Our goal: tune the pressure until the density of Al2PBr (P-6m2) comes to 3.162 g/cm³, to within 0.030 g/cm³. Each run is a rev-vdW-DF2 calculation done in Quantum ESPRESSO. The settings we can run are 0, 2, 4 and 8 GPa, and those are the only ones available to us.

At 0 GPa, our first calculation comes out at 2.645 g/cm³. Here the physics tells us where to go: pressure raises the density. Our value is too low, so we step to 2 GPa and get 2.800 g/cm³. If we draw a straight line through the last two points, it hits the target near 6.7 GPa. So we run at 8 GPa, the closest available setting, and get 3.145 g/cm³. That falls within the tolerance, so we are done.

Laid out in order, the runs look like this.

\begin{tabular}{lr}
\hline
pressure (GPa) & density (g/cm³) \\
\hline
0 & 2.645 \\
2 & 2.800 \\
8 & 3.145 \\
\hline
\end{tabular}